Aim of this series: the strain along [110] under uniaxial stress giving SiO2 (rutile) a basal-plane lattice thermal conductivity at 300 K of 69.03 W/(m K) within 1.00 W/(m K), found from runs with PBEsol in Quantum ESPRESSO. We could run the calculations at -2, -1, 0, +1 and +2 %, and at no other settings.

Run 1 was made at 0 % and gave 61.59 W/(m K). Since the value was too low and one run gave no direction, the next run was placed at -2 %. Result: 75.94 W/(m K). A linear estimate placed the target at about -1.0 %. The run was made at -1 % instead, as the nearest possible setting, and gave 69.49 W/(m K). This result was close enough to the target of 69.03 W/(m K), within the tolerance, and the search was finished.